My aim was a crystal with a minimum direct gap of 2.99 eV, within 0.10 eV, chosen from 10 films that contain arsenic. I calculated each candidate's minimum direct gap in turn with r2SCAN in VASP 6.6.1. I started from earlier calculations, which provide the mean nearest-neighbour distance of every candidate, as listed below.

| candidate | crystal structure | film | mean nearest-neighbour distance (Å) |
|---|---|---|---|
| AlGa2Sb2As(11-20) | P3m1 | 4.2 Å | 2.5072 |
| KSn2AsBr2(11-20) | P-6m2 | 6.3 Å | 2.9332 |
| AlAs(10-10) | wurtzite | 3.5 Å | 2.3841 |
| Al4SbAs2P(11-20) | P3m1 | 10.2 Å | 2.4252 |
| In5Sb2As3(100) | I-4m2 | 8.9 Å | 2.6888 |
| PbSbAsO6(11-20) | P312 | 10.4 Å | 1.9014 |
| LaAsTe(010) | Pnma | 8.3 Å | 2.7989 |
| RuAs4(010) | P2_1/c | 10.2 Å | 2.4225 |
| Ga5As4P(100) | Imm2 | 6.0 Å | 2.4027 |
| GaB2As3(100) | Imm2 | 3.6 Å | 2.0603 |

For films that contain arsenic, earlier results show a clear tendency: a larger mean nearest-neighbour distance mostly comes with a smaller minimum direct gap. I let this guide the choice. The first candidate is In5Sb2As3(100), and its minimum direct gap comes out as 0.88 eV. That is too low, so next comes a crystal with a smaller mean nearest-neighbour distance: GaB2As3(100), with 2.0603 Å. It gives 1.83 eV. The result is below the target, so I picked PbSbAsO6(11-20), whose mean nearest-neighbour distance is smaller at 1.9014 Å. It gives 3.08 eV. This crystal fits the target of 2.99 eV, and I stopped there after three runs.